A wanted formation energy among crystals that contain palladium: work so far

The question is which of 11 crystals that contain palladium has a formation energy of -0.848 eV/atom, within 0.030 eV/atom. I answer it by calculating the candidates one after another with PBE in Quantum ESPRESSO. Earlier calculations already provide the volume per atom of each candidate. I list these values here.

| candidate | volume per atom (Å³) |
|---|---|
| Co2Pd (I4/mmm) | 12.5 |
| Co3Pd (Cu3Au type) | 12.2 |
| Pd4Se5S3 (R3) | 19.5 |
| Ni2Pd (Immm) | 12.5 |
| PdIrSi (P-62m) | 14.4 |
| Mn6PdIr (P-6m2) | 11.8 |
| GaInCu2Pd2 (P-6m2) | 15.1 |
| PdRuSi4 (P4/mmm) | 15.7 |
| LaPd2Sb2 (P4/nmm) | 23.4 |
| SrPd2Sb2 (P4/nmm) | 24.0 |
| LaGa2Pd (Cmmm) | 21.7 |

Earlier results for crystals that contain palladium show that those with a larger volume per atom mostly have a lower formation energy, and I used this to guide my choice. The first candidate is Pd4Se5S3, with a formation energy of -0.215 eV/atom. Above target, so the next candidate is LaPd2Sb2, with a larger volume per atom of 23.4 Å³. It gives -0.864 eV/atom. This crystal meets the target of -0.848 eV/atom, and I stopped the search here.